At which strain along [001] under uniaxial stress does the minimum direct gap of Zn2GeSnO6 (C2/m) come to 1.419 eV, within 0.010 eV? This is determined by calculations with PBEsol in VASP. No settings other than -2, -1, 0, +1 and +2 % can be run.

A first run at 0 % gives a value of 1.552 eV.

Above target. A run at +1 % is added to determine the direction and returns 1.490 eV.

By a linear estimate the target lies at about +2.1 %. The nearest setting, +2 %, is run next and gives 1.426 eV.

That meets the target of 1.419 eV within the set tolerance, so no further runs are needed.